Finding the share of Sn replaced by Zr that gives Sn3PbO8 (Cmmm) the wanted lattice parameter b

Let's find which share of Sn replaced by Zr brings the lattice parameter b of Sn3PbO8 (Cmmm) to 6.8336 Å, within 0.0030 Å. The calculations use PBEsol in VASP 6.6.1. The set of possible runs is limited to 0, 33.3, 66.7 and 100 %.

At 33.3 %, the first calculation comes out at 6.8459 Å. That's over the target, and a single run doesn't show the direction. So we try 0 %, and that gives 6.8354 Å. This is close enough to the target of 6.8336 Å, and we can stop.